Target: a density of states near the Fermi level of 0.473 states/eV per atom for GeSb2Te4 (R-3m), within 0.007 states/eV per atom. The setting varied is biaxial strain in the (0001) plane, and each run uses revTPSS in VASP. The geometries used were relaxed with r2SCAN in advance. Calculations are restricted to 0, +1.5, +3 and +4.5 %, with no values in between.

At +3 %, the first result is 0.460 states/eV per atom.

The value is too low. With only one run the direction is unknown, so a second run follows at +1.5 %, giving 0.393 states/eV per atom.

The last step increased the distance from the target. A run at +4.5 %, on the other side, gives 0.493 states/eV per atom.

No setting meets the target. +3 % and +4.5 % are neighbours, and 0.473 states/eV per atom lies between their results, but neither is within the tolerance. The closest is +3 %, at 0.460 states/eV per atom. A straight line between the two reaches 0.473 states/eV per atom at about +3.6 %.